For WMoO6 (P4mm), the biaxial strain in the (001) plane was sought at which the calculated strain normal to the plane equals 1.08 % within 0.20 %. All runs used PBEsol in VASP. Runs are restricted to -2, -1, +1 and +2 %.

A value of -1.55 % is obtained in the first run, at +2 %. So far the result is too low, and a crystal that is stretched in a plane usually gets thinner across it. The search therefore moves to -1 %, where the value is 1.02 %. That is close enough to 1.08 %, and the search concludes after two runs.